Which of these 10 crystals that contain selenium has a band gap of 2.42 eV, within 0.03 eV? I calculate the band gap one candidate at a time, with PBE0@PBE in GPAW 26.7.0. Before computing the values, I relaxed the structures with PBE+D3(BJ).

The mean atomic mass of each candidate is already known:

\begin{tabular}{lr}
\hline
candidate & mean atomic mass (u) \\
\hline
W2MoSe3S3 (Cm) & 88.5 \\
MoSeS (P-3m1) & 69.0 \\
SeS (C2) & 55.5 \\
W4Te3Se5 (P3m1) & 126.1 \\
Hf2Se3S (Cm) & 104.3 \\
Hf4Se3S5 (Cm) & 92.6 \\
SeS5 (P1) & 39.9 \\
Sn3Se4S2 (C2/m) & 81.8 \\
Sb4Se3S3 (Pmn2\_1) & 82.0 \\
Mo2SeS3 (P3m1) & 61.2 \\
\hline
\end{tabular}

I rely on a trend seen in earlier results for crystals that contain selenium: a higher mean atomic mass usually means a smaller band gap. I start with SeS5. Its band gap comes out at 3.08 eV. That is above the target. Next is Sn3Se4S2, with a higher mean atomic mass of 81.8 u. Result: 1.92 eV. Linear estimate: the target lies near a mean atomic mass of 63.7 u. The closest remaining candidate is Mo2SeS3 (61.2 u), which gives 1.82 eV. Against expectation, Mo2SeS3 ends up further from the target. Other things besides the mean atomic mass matter. I carry on. Since the result falls short of the target, the next candidate has a lower mean atomic mass. This is SeS (55.5 u), which gives 2.42 eV. This crystal fits, which ends the search.